This section determines the strain along [001] under uniaxial stress that gives Al4CuRu (P2_1/m) a density of 4.756 g/cm³, within 0.005 g/cm³, from PBEsol calculations in Quantum ESPRESSO. The available settings are limited to -3, -1.5, 0, +1.5 and +3 %.

The first run, at 0 %, gives 4.741 g/cm³. So far the result is too low. From physics, stretching a crystal usually lowers its density. This points to −1.5 %, and the run gives 4.759 g/cm³. This satisfies the tolerance, and the search concludes. Interpolating between the runs, we estimate that exactly 4.756 g/cm³ is reached at about −1.25 %.